For TaPt2MoSe8 (P-6m2), the strain along [1-100] under uniaxial stress giving a transverse strain of 0.202 % within 0.040 % is sought through r2SCAN+rVV10 calculations in VASP 6.6.1. The accessible settings are limited to -1.6, -0.8, +0.8 and +1.6 %.

The first run, at +0.8 %, gives -0.200 %. The value so far is too low. Since a crystal that is stretched in one direction usually shrinks across it, the next run uses -0.8 % and gives 0.191 %. This value is within the tolerance, and the search stops here after two runs.